A screen of crystals that contain lithium for a target volume per atom

Our target is a volume per atom of 14.9 Å³, within 0.5 Å³, among 10 crystals that contain lithium. Candidates are calculated one at a time with PET-MAD-S 1.6+D3(BJ) in UPET.

The mean atomic mass of each candidate is already available, as the following table shows.

\begin{tabular}{lr}
\hline
candidate & mean atomic mass (u) \\
\hline
LiMoBiO6 (Imma) & 45.3 \\
LiAsNF (R3m) & 28.7 \\
Li2TiMoO6 (R3) & 25.4 \\
LiTaO3 (R3c) & 47.2 \\
Li2InBiS4 (C2/m) & 58.2 \\
LiCuBr2 (P-4m2) & 57.6 \\
LiGaTeS (R3m) & 59.1 \\
Li6SbAs (P4/mmm) & 29.8 \\
LiTiAlPd (F-43m) & 47.1 \\
LiWSbO6 (Imma) & 45.4 \\
\hline
\end{tabular}

Earlier work on crystals that contain lithium shows that their mean atomic mass and volume per atom mostly rise together: a higher mean atomic mass tends to mean a larger volume per atom. This informs our choice.

The search starts with LiAsNF, which gives 12.0 Å³. The result falls short of the target, which points to a higher mean atomic mass. We therefore take Li6SbAs (29.8 u) and obtain 15.2 Å³. The result falls within the tolerance, so this is the crystal the search was after.